From 14 point defects in crystals that contain nitrogen, a crystal is to be identified whose maximum gap near the Fermi level is 1.99 eV, within 0.10 eV. The maximum gap near the Fermi level is obtained one candidate at a time from r2SCAN calculations in GPAW.

For each candidate, the distance to the site's neighbours has already been calculated. The values are as follows.

```
candidate	crystal structure	defect	mean distance to neighbours (Å)
Si3Ge3N8	R3	O-doped, cell of 28 atoms	1.89
ScInN2	P2/m	16.7% Se	2.74
LuYN2	P-3m1	16.7% S	2.75
Ge2SiN4	spinel	In-doped, cell of 28 atoms	2.14
Si3N4	I-43d	C-doped, cell of 28 atoms	1.82
Al3Ga3PN5	P1	20% S	2.37
Si2GeN4	Imma	S-doped, cell of 28 atoms	2.22
ScAlInN3	P3m1	16.7% O	2.50
Si5GeN8	Cc	Ce-doped, cell of 28 atoms	2.17
Ge3N4	Fd-3m	6.25% Cl	2.49
GaAlN2	P3m1	12.5% C	2.03
Mg2SiGeN4	Pc	S-doped, cell of 32 atoms	2.30
Ga2InN3	I-4m2	16.7% C, +2% biaxial strain in the (001) plane	2.00
AlN	rock salt	12.5% C	2.04
```

The choice is guided by earlier results for point defects in crystals that contain nitrogen: where the distance to the site's neighbours is larger, the maximum gap near the Fermi level mostly takes a smaller value. Starting with S-doped Mg2SiGeN4, the calculated maximum gap near the Fermi level is 3.13 eV. The result lies above the target. The next choice is therefore ScAlInN3 with 16.7% O, whose distance to the site's neighbours of 2.50 Å is larger. Its result is 0.20 eV. The last two results, joined by a straight line, point to a distance to the site's neighbours of about 2.38 Å. The nearest candidate left is Al3Ga3PN5 with 20% S (2.37 Å), which gives 2.01 eV. This lies within the tolerance, and the crystal is accordingly the one sought.